The target is a lattice parameter a of 5.6961 Å (within 0.0090 Å) for Rb2KNb3O9 (P3m1). Calculations with PBEsol in the unnamed code locate the required pressure. The accessible settings are limited to 0, 3, 6 and 12 GPa.

A first calculation at 12 GPa returns 5.5755 Å.

Physical reasoning sets the next step: pressure usually shortens the lattice parameters. As the value is too low, the search continues at 6 GPa and obtains 5.6332 Å.

A straight line through the last two runs reaches the target near -0.5 GPa. The nearest available setting, 0 GPa, gives 5.7121 Å.

The results at 0 GPa and 6 GPa bracket the target. At 3 GPa, between them, the value is 5.6690 Å.

Between the adjacent settings 0 GPa and 3 GPa, the results enclose the target of 5.6961 Å. Neither lies within the tolerance, however. The best available setting is 0 GPa, giving 5.7121 Å. A linear estimate puts the target at roughly 1.1 GPa.